Finding the pressure that gives LaS (rock salt) a chosen mean nearest-neighbour distance

Using r2SCAN+D4 in VASP, we search for the pressure at which the mean nearest-neighbour distance of LaS (rock salt) comes to 2.9170 Å, allowing a deviation of 0.0020 Å. The calculations cover only the settings 0, 1, 2 and 3 GPa.

We begin at 0 GPa and obtain 2.9322 Å. The value so far is too high. Since pressure usually brings the atoms closer together, the next run moves to 2 GPa, which gives 2.9109 Å. A straight line through the two latest runs meets the target near 1.4 GPa. The closest setting on offer is 1 GPa. It returns 2.9213 Å. Both 1 GPa and 2 GPa, two adjacent settings, miss the tolerance, although their results enclose the target 2.9170 Å. The best available choice is 1 GPa, with 2.9213 Å. Linear interpolation between the two results gives about 1.4 GPa as the point where the target lies.